## Finding the thickness of a film with (11-20) faces that gives Cd2Hg2Te3Se (P3m1) a chosen electron affinity

The goal here is to find the thickness of a film with (11-20) faces at which Cd2Hg2Te3Se (P3m1) has an electron affinity of 4.1 eV, within 0.1 eV. We answer this with PBEsol, using Quantum ESPRESSO. Calculations are available at 4.5, 6.8, 9.1 and 11.3 Å and at no other settings.

At 4.5 Å, the first run gives a value of 3.6 eV. The first run used a setting at one end of the range, and its value came out too low. Only settings on one side remain, so the next run uses 9.1 Å. It gives 4.3 eV. One result at 4.5 Å and one at 9.1 Å enclose the target. The next step is 6.8 Å, between them, with a result of 4.1 eV. With this result close enough to 4.1 eV, the search ends after three runs.

Here is an overview of all the runs, given in the same order as they were made.

\begin{tabular}{lr}
\hline
thickness (Å) & electron affinity (eV) \\
\hline
4.5 & 3.6 \\
9.1 & 4.3 \\
6.8 & 4.1 \\
\hline
\end{tabular}